A density of 5.42 g/cm³, within 0.10 g/cm³, is the target for a search among 9 crystals that contain indium. Each candidate is calculated in turn with PET-OMAD-S in UPET. Each candidate is listed below with its known mean atomic mass.

```
candidate          mean atomic mass (u)
Y2InN3 (P-3m1)                       56
In2SbAs (R-3m)                      107
GaIn3P4 (P-4m2)                      67
AlGa2In3Sb6 (C2)                    103
Al2GaInP4 (R3m)                      45
Li2InAs (P4/mmm)                     51
Al4GaInP6 (C222)                     40
In6SbAs2P3 (P3m1)                    88
In7As2P5 (C2)                        79
```

The choice is guided by earlier results for crystals that contain indium, in which a higher mean atomic mass mostly came with a higher density.

A value of 3.13 g/cm³ is calculated for the first candidate, Al4GaInP6. With the result too low, In6SbAs2P3 is calculated next, as its mean atomic mass of 88 u is higher. The value obtained is 5.25 g/cm³. A higher mean atomic mass is sought because the last value is too low. The candidate AlGa2In3Sb6 (103 u) is taken and gives 5.44 g/cm³. This crystal is therefore the one sought, and the search ends after three runs.